To find which of 12 crystals of space group Imm2 reaches a mean nearest-neighbour distance of 2.572 Å to within 0.030 Å, candidates were calculated in turn using MACE-MPA-0 as implemented in MACE 0.3.16.

The following table lists the candidates with their previously known mean atomic masses.

```
candidate,mean atomic mass (u)
Ti3GeO8,29
MnGe3Se2S2,62
AlIn4Sb3P2,91
HfTaNb2Si8,64
Al4AgAu3O8,58
EuAlPtGe2,104
Hf3Ti2Nb2C7,64
BaSrZr2O6,50
Al2InSbAs2,73
Hf2Ti2NbC5,61
Mg2Zn2CoO5,32
ZrTiNbN3,46
```

Earlier results for crystals of space group Imm2 show that those with a higher mean atomic mass mostly have a larger mean nearest-neighbour distance, and this trend guided the choice. The initial candidate, Ti3GeO8, has a calculated mean nearest-neighbour distance of 1.845 Å. The value being too low, the search turns to AlIn4Sb3P2, which has a higher mean atomic mass (91 u). Its calculated value is 2.674 Å. The result lies above the target, and the search moves to a lower mean atomic mass. For Al2InSbAs2 (73 u) the calculation yields 2.554 Å. This crystal is therefore the one that was sought, and the search ended there.